The target is a longitudinal speed of sound of 5.364 km/s, within 0.100 km/s. There are 10 crystals of space group I4/mmm to choose from. Candidates are calculated one by one, using rigid-ion Morse in LAMMPS 22 Jul 2025. Each candidate comes with a known mean atomic mass. The values are listed here.

\begin{tabular}{lr}
\hline
candidate & mean atomic mass (u) \\
\hline
Ba2SrCaTi4O12 & 39 \\
Ba4ZrTiSn2O12 & 56 \\
Sr3Al2O6 & 38 \\
CaZn2O3 & 36 \\
Ba2ZrO4 & 61 \\
Ba3Sn2O7 & 63 \\
Mg4ZnO5 & 24 \\
Ca4Ti2SiGeO12 & 27 \\
Ba2SnO4 & 65 \\
Sr2SiO4 & 38 \\
\hline
\end{tabular}

Earlier results cover crystals of space group I4/mmm. In them, the longitudinal speed of sound is mostly lower where the mean atomic mass is higher. This helps decide which candidate to try.

The search begins with Ba2SnO4. The longitudinal speed of sound is 4.998 km/s. The value is too low. The next crystal, Ba2ZrO4, has a lower mean atomic mass: 61 u. It gives 5.549 km/s. The last two results define a straight line. That line meets the target at a mean atomic mass near 62 u. So Ba3Sn2O7 is next, at 63 u. It yields 5.346 km/s. This crystal meets the target of 5.364 km/s. The search is complete.